Strain along [0001] under uniaxial stress as a route to a target minimum direct gap in SiC (wurtzite)

Calculations with PBE in VASP are used to find at which strain along [0001] under uniaxial stress the minimum direct gap of SiC (wurtzite) comes to 4.01 eV, within 0.01 eV. Runs could be performed at -1, -0.5, 0, +0.5 and +1 % and at no other settings.

The search begins at +0.5 %, which gives 3.98 eV. This is too low, and one run does not show which way to go, so a second run is made at 0 %. It gives 3.94 eV. By a linear estimate from the last two runs, the target lies at about +0.87 %. At +1 %, the nearest setting available, the value is 4.01 eV. Since this is within the tolerance of the target value, the search was complete after three runs.